We determine at what biaxial strain in the (0001) plane the volume per atom of MgCd5Se3S3 (P3m1) comes to 25.78 Å³ within a tolerance of 0.02 Å³. The calculations are carried out with PET-OMAD-S in UPET. The setup permits computations at -1.5, -1, -0.5 and 0 %, and no further settings are included in the series.

The search opens with a run at 0 %, which gives 26.06 Å³.

As the current result is too high and stretching a crystal usually gives it more volume, the search continues on the side this indicates, with -1 %. That run gives 25.78 Å³. The target of 25.78 Å³ is thus met within the tolerance, which concludes the search.